# In-plane stress of ZrTiPb2O6 (Pmm2) as a function of biaxial strain in the (100) plane

Calculations with PBEsol in GPAW 26.7.0 are used to determine the biaxial strain in the (100) plane at which ZrTiPb2O6 (Pmm2) has an in-plane stress of −2.186 GPa, within 0.200 GPa. Calculations are available only at -1, -0.5, +0.5 and +1 %, so the question can be answered only for these settings.

A first calculation is made at −0.5 % and gives −1.006 GPa.

Given that more stretching needs more tensile stress, and that the present value is too high, the setting −1 % follows. Its result is −2.114 GPa. This lies within the tolerance, and the search ends.